At what pressure does Al4CuPt (P4/mmm) reach a mean nearest-neighbour distance of 2.489 Å, to within 0.003 Å? I run EAM calculations in LAMMPS 22 Jul 2025 to answer that. I can run the calculations at 0, 2, 4 and 6 GPa and at no other settings.

I start at 0 GPa and get 2.554 Å.

So far the value comes out too high. I choose 4 GPa next because pressure usually brings the atoms closer together, and it gives 2.508 Å.

Going by a straight line through the last two points, the target lies at about 5.7 GPa. So I take 6 GPa, the nearest setting, which gives 2.488 Å.

This meets the target 2.489 Å within the tolerance, so no further runs are needed.